Runs at different values of the biaxial strain in the (0001) plane were performed with PBEsol in GPAW 26.7.0 in order to bring the volume per atom of Zn2SeS (P3m1) to 21.363 Å³, within 0.030 Å³. The set of settings for which runs are possible is limited to 0, +0.75, +1.5 and +2.25 %.

Starting at 0 %, the calculation yields 20.732 Å³.
The last value was found to be too low. This points to the side of +0.75 %, because stretching a crystal usually gives it more volume, and a value of 20.948 Å³ was obtained with that setting.
The straight line through the two latest values crosses the target at roughly +2.19 %. Accordingly, +2.25 % is chosen as the nearest available setting, and 21.383 Å³ is obtained.
The result therefore agrees with the target of 21.363 Å³ within the tolerance, so no further runs were made. In total, three runs were required.